Screening niobium vacancies for a given defect formation energy

Which of 10 niobium vacancies has a defect formation energy of 2.48 eV, within 0.10 eV? I calculate the defect formation energy one candidate at a time with rev-vdW-DF2 in VASP 6.6.1.

Earlier calculations give the outward shift of the neighbours of each candidate:

| candidate | crystal structure | defect | mean outward shift of neighbours (Å) |
|---|---|---|---|
| Nb2WMoSe8 | Pmm2 | Nb vacancy (site 2 of 2), cell of 23 atoms | 0.019 |
| NbWSeS3 | P3m1 | Nb vacancy, cell of 23 atoms | 0.050 |
| NbMoSe3S | P3m1 | Nb vacancy, cell of 23 atoms | 0.008 |
| NbFeSe4 | P-6m2 | Nb vacancy, cell of 23 atoms | 0.013 |
| NbS2 | P6_3/mmc | Nb vacancy, cell of 23 atoms | 0.035 |
| NbWTeSe3 | P3m1 | Nb vacancy, cell of 23 atoms | 0.041 |
| NbSe2 | P6_3/mmc | Nb vacancy, cell of 23 atoms | 0.006 |
| NbWS4 | P-6m2 | Nb vacancy, cell of 23 atoms | 0.037 |
| NbMoTe4 | P-6m2 | Nb vacancy, cell of 23 atoms | 0.004 |
| Nb2WMoS8 | Pmm2 | Nb vacancy (site 2 of 2), cell of 23 atoms | 0.023 |

Guide for the choice: in earlier results for niobium vacancies, crystals with a larger outward shift of the neighbours have mostly had a higher defect formation energy.

1. Starting with the Nb vacancy in NbWTeSe3, I obtain 4.24 eV.
2. That is too high, so I turn to a crystal with a smaller outward shift of the neighbours: the Nb vacancy in Nb2WMoSe8, at 0.019 Å. It gives 4.09 eV.
3. Too high. I pick the Nb vacancy in NbMoTe4, with a smaller outward shift of the neighbours of 0.004 Å, and get 2.51 eV.

The result is close enough to 2.48 eV. I take this crystal as the answer.